Search for the strain along [0001] under uniaxial stress that sets the volume per atom of BaPb3 (R-3m)

For BaPb3 (R-3m), the strain along [0001] under uniaxial stress is sought at which the volume per atom equals 31.59 Å³ to within 0.03 Å³. Each run uses LDA in VASP. The available settings are limited to -2, -1, 0, +1 and +2 %.

At 0 %, the first run yields 31.31 Å³. So far the value is too low. The next setting, +2 %, is chosen on the side indicated by the fact that stretching a crystal usually gives it more volume, and it gives 31.59 Å³. With this result inside the tolerance, the search is complete after two runs.